The aim is to determine the strain along [100] under uniaxial stress at which the density of As4TeSeS4 (Imm2) reaches 3.683 g/cm³ to within 0.010 g/cm³. The question is addressed through calculations with PET-MAD-S 1.6+D3(BJ) in UPET 0.3.1. Runs were possible at -3, -1.5, 0, +1.5 and +3 % only, and the discussion below is confined to these settings.

The first calculation, at 0 %, gives 3.767 g/cm³. At +1.5 %, the calculation gives 3.708 g/cm³. This setting was selected because the preceding value was too high and because stretching a crystal usually lowers its density.

The previous step brought the value closer to the target without reaching it. Continuing in the same direction, a run at +3 % yields 3.646 g/cm³. The search ends without a setting that meets the tolerance. The settings +1.5 % and +3 % are adjacent, and their results enclose the target of 3.683 g/cm³, but both lie outside the permitted deviation. The closest result is that of +1.5 %, namely 3.708 g/cm³. Interpolating linearly between the two gives an estimate of about +2.1 %.